The workflow calculates the maximum gap near the Fermi level of 12 niobium-doped crystals, one at a time. It stops when a result lies within 0.100 eV of 4.191 eV. The calculations use r2SCAN in the unnamed plane-wave code.

The following table lists the distance to the site's neighbours of each candidate. These values come from earlier calculations.

| candidate | crystal structure | defect | mean distance to neighbours (Å) |
|---|---|---|---|
| PbTe | rock salt | Nb-doped, cell of 32 atoms | 3.05 |
| InP | wurtzite | Nb-doped, cell of 36 atoms | 2.48 |
| YTaO4 | C2/c | Nb-doped, cell of 24 atoms | 1.89 |
| Hf3TiO8 | P-43m | Nb-doped, cell of 48 atoms | 1.97 |
| Cu2WP2Cl2 | – | Nb-doped, sheet, cell of 28 atoms | 2.34 |
| GeO2 | rutile | Nb-doped, cell of 24 atoms | 2.01 |
| Zr3HfO8 | I-42m | Nb-doped, cell of 48 atoms | 2.00 |
| TaAlO4 | Pbcn | Nb-doped, cell of 48 atoms | 2.01 |
| ZrHf2TiO8 | I-4 | Nb-doped, cell of 24 atoms | 2.17 |
| Zr2HfTiO8 | I-42m | Nb-doped, cell of 60 atoms | 2.17 |
| InN | wurtzite | Nb-doped, cell of 36 atoms | 1.97 |
| ZrHfSiGeO8 | I-4 | Nb-doped, cell of 48 atoms | 2.19 |

The choice of candidates is guided by earlier results for niobium-doped crystals. In these, the maximum gap near the Fermi level is mostly smaller when the distance to the site's neighbours is larger.

The first candidate is Nb-doped GeO2. Its maximum gap near the Fermi level comes out as 2.039 eV.

Since the value is too low, the next crystal needs a smaller distance to the site's neighbours. Nb-doped YTaO4 has a distance to the site's neighbours of 1.89 Å. Its calculated value is 4.254 eV.

Its result matches the target of 4.191 eV within the tolerance. This crystal is the one sought.